For LuYSe2F2 (R-3m), the biaxial strain in the (0001) plane is sought at which the density equals 5.825 g/cm³ to within 0.010 g/cm³. Each run uses MACE-MPA-0 in MACE 0.3.16. The available settings are limited to -1.6, -0.8, 0, +0.8 and +1.6 %.

The search begins at 0 %, with a result of 5.954 g/cm³. Given that stretching a crystal usually lowers its density and that the present value is too high, the next run uses +0.8 %. Its result is 5.886 g/cm³. A straight line through the last two runs reaches the target at about +1.52 %. The nearest available setting is +1.6 %, which gives 5.820 g/cm³. With this result inside the tolerance, the search is complete after three runs.